At which pressure does the density of Hf3C2 (P6_3/mmc) reach 12.931 g/cm³, within 0.020 g/cm³? This is determined here through PBEsol calculations in CP2K. Calculations are available only at the following settings: 0, 1.5, 3 and 6 GPa.

The run at 0 GPa returns 12.486 g/cm³.

At this stage the result is too low. It is known that pressure raises the density. The search therefore moves to 3 GPa, where the value is 12.725 g/cm³.

From the last two runs, a linear estimate puts the target at approximately 5.6 GPa. The nearest setting that can be used is 6 GPa, which gives 12.945 g/cm³.

The value is sufficiently close to the target of 12.931 g/cm³, and the search is complete after three runs.